### Finding a wanted longitudinal speed of sound among crystals of three elements

The aim is to find which of 10 crystals of three elements has a longitudinal speed of sound of 3.3 km/s, within 0.1 km/s. The longitudinal speed of sound is calculated with r2SCAN+D3(BJ) in VASP 6.6.1, one candidate at a time.

The table below lists the mean nearest-neighbour distance of each candidate, taken from earlier calculations.

| candidate | structure | mean nearest-neighbour distance (Å) |
|---|---|---|
| Al4SbAs3 | P-43m | 2.49 |
| CdHgS2 | P-4m2 | 2.54 |
| GaInAs2 | P3m1 | 2.49 |
| Si2SnC | I-42d | 2.11 |
| Ga3AlN4 | P-43m | 1.91 |
| SrCaH4 | P4/mmm | 2.40 |
| Ga2SeS | Cm | 2.38 |
| Al4Sb3As | P-43m | 2.56 |
| Cd4Te3Se | Pmm2 | 2.74 |
| MgSiAs2 | I-42d | 2.41 |

Among crystals of three elements, a larger mean nearest-neighbour distance has mostly gone with a lower longitudinal speed of sound in earlier results, and the search makes use of this.

The calculation for GaInAs2, the first candidate, gives 4.5 km/s. Because the last result is too high, the search moves to a crystal with a larger mean nearest-neighbour distance, namely Cd4Te3Se (2.74 Å). The result is 3.3 km/s. With 3.3 km/s, Cd4Te3Se meets the target of 3.3 km/s, after two runs in all.